The aim is to find the biaxial strain in the (001) plane at which the volume per atom of NaCuO (I4/mmm) reaches 16.061 Å³, within 0.040 Å³. This is determined by calculations with RPBE in SIESTA 5.4.2. The setting can take only the values -3.6, -2.4, -1.2 and 0 %, and no others are available for calculation.

The initial run is made at -1.2 % and gives 16.353 Å³. At this stage the result was too high. It is known that stretching a crystal usually gives it more volume. Accordingly, the search moved to -2.4 %, where the calculated value was 16.069 Å³. This satisfies the tolerance. In total the search comprised two runs.